## Crystals that contain thallium: screening for a target bulk modulus

Among 10 crystals that contain thallium, a crystal with a bulk modulus of 18 GPa is sought, within a tolerance of 3 GPa. Each candidate is calculated in turn, with PET-MAD-S 1.6 in UPET 0.3.1.

For each candidate, the volume per atom is available from earlier work and is summarised here.

```
candidate	structure	volume per atom (Å³)
InTlAg2S4	I-4	25.147
RbTlTe	Pnma	42.390
TlI	rock salt	43.606
LaTlHg2	Heusler	26.087
KTlI2	P-3m1	44.283
GaIn3Tl4C6	Pm	17.782
Tl3AsSeS2	Cm	28.641
Y6Tl2SiC	Fm-3m	26.833
Ga2Tl2SeS3	Pm	24.249
In3Tl5C6	Pm	18.491
```

Among crystals that contain thallium, a larger volume per atom has in earlier results mostly gone with a lower bulk modulus, and the selection is made accordingly.

First, GaIn3Tl4C6 was calculated, giving 82 GPa.

The value lies above the target. The next calculation was for RbTlTe, which has a larger volume per atom (42.390 Å³), and the result was 13 GPa.

The result falls short of the target. The next candidate is therefore Tl3AsSeS2, whose volume per atom is smaller at 28.641 Å³. Its result was 18 GPa.

The result matches the target of 18 GPa, so this is the crystal that was looked for. The search took three runs.